Locating the share of P replaced by N at which BP (rock salt) reaches the wanted mean nearest-neighbour distance

Task for BP (rock salt): tune the share of P replaced by N until the mean nearest-neighbour distance hits 2.084 Å, within 0.020 Å. All runs use PBE in VASP. The setup allows runs at 0, 25, 50, 75 and 100 % and at no other settings.

First run at 50 %: 2.000 Å.

That is too low, and one run does not show which way to go. A second run at 25 % gives 2.089 Å. That lies close enough to 2.084 Å, and the search ends after two runs.